We look for a density of 4.4 g/cm³, to within 0.1 g/cm³, among 10 crystals that contain mercury, calculating the candidates one by one with PET-OMat-S in UPET 0.3.1. The mean atomic mass of each candidate is already known and is listed below.

```json
[
  {"candidate": "Zn2Hg2TeSe3", "structure": "Fmm2", "mean atomic mass (u)": 112},
  {"candidate": "MgHg2Se2S", "structure": "P3m1", "mean atomic mass (u)": 103},
  {"candidate": "Mg2BeCd2HgTe6", "structure": "Pm", "mean atomic mass (u)": 104},
  {"candidate": "MgZn3HgS5", "structure": "R3m", "mean atomic mass (u)": 58},
  {"candidate": "Cd2HgTe3", "structure": "Imm2", "mean atomic mass (u)": 135},
  {"candidate": "HgAs2", "structure": "I4_122", "mean atomic mass (u)": 117},
  {"candidate": "Zn3CdHgS5", "structure": "R3m", "mean atomic mass (u)": 67},
  {"candidate": "TmHg", "structure": "CsCl type", "mean atomic mass (u)": 185},
  {"candidate": "Hg2Pb3Se2S3", "structure": "R3m", "mean atomic mass (u)": 128},
  {"candidate": "Ga2HgS4", "structure": "I-4", "mean atomic mass (u)": 67}
]
```

Within crystals that contain mercury, earlier results show the mean atomic masses and densities mostly rising together, with a higher mean atomic mass usually meaning a higher density. This is what guides our choice.

Our first choice is Hg2Pb3Se2S3. Its density is 8.2 g/cm³.

The result is above the target, so we pick a crystal with a lower mean atomic mass. Zn3CdHgS5, at 67 u, gives 4.9 g/cm³.

The straight line through the last two results meets the target at a mean atomic mass of about 58 u, so MgZn3HgS5, with 58 u, comes next. It gives 4.4 g/cm³.

With this result inside the tolerance, the search has found its crystal after three runs.